Setting the film height of TaMoSe4 (single layer) through the biaxial strain in its plane

The question here is at which biaxial strain in its plane the film height of TaMoSe4 (single layer) reaches 3.327 Å, within 0.007 Å. I answered it with SevenNet-l3i5 calculations in SevenNet 0.13.0. I should say that runs are possible at -2.4, -1.2, 0, +1.2 and +2.4 % and at nothing in between.

I started at 0 %, which gave 3.357 Å. This is above the target, but a single run doesn't show which way to move. A second run at +1.2 % gave 3.324 Å. That meets the target within the tolerance, so there was no need to go further. In all, the search used two runs.